Finding a target band gap among crystals of three elements

The goal is a band gap of 2.1 eV, with a tolerance of 0.1 eV. We go through 15 crystals of three elements one at a time and calculate the band gap with PBE in CP2K 2026.2.

Earlier calculations give the mean nearest-neighbour distance of each candidate, as listed below.

| candidate | mean nearest-neighbour distance (Å) |
|---|---|
| CdHgS2 (Pmn2_1) | 2.5885 |
| Cd4SeS3 (Cm) | 2.5908 |
| ZnSiCl6 (R-3) | 2.2827 |
| TaSeN (P4/nmm) | 2.3708 |
| Zr3TiO8 (Amm2) | 2.0084 |
| NaInS2 (R-3m) | 2.7347 |
| Li2GaIr (F-43m) | 2.5973 |
| HfTiS4 (P-4m2) | 2.4703 |
| AlH2F (P4/mmm) | 1.7335 |
| ScTaO4 (Cmmm) | 1.9990 |
| Sc3TaO7 (C222_1) | 2.0183 |
| LuNiSb (half-Heusler) | 2.7259 |
| Cd2SbI (P4/mmm) | 3.1082 |
| Ga4Sb3As (R3m) | 2.6193 |
| SrIn2As2 (P6_3/mmc) | 2.8481 |

Among crystals of three elements, a larger mean nearest-neighbour distance mostly goes with a smaller band gap, according to earlier results. The search uses this to choose among the candidates.

1. We start with TaSeN, which gives 0.0 eV.
2. This is too low, so the next candidate has a smaller mean nearest-neighbour distance: AlH2F, at 1.7335 Å. It gives 2.1 eV.

This crystal is the one the search looks for, so the search ends here.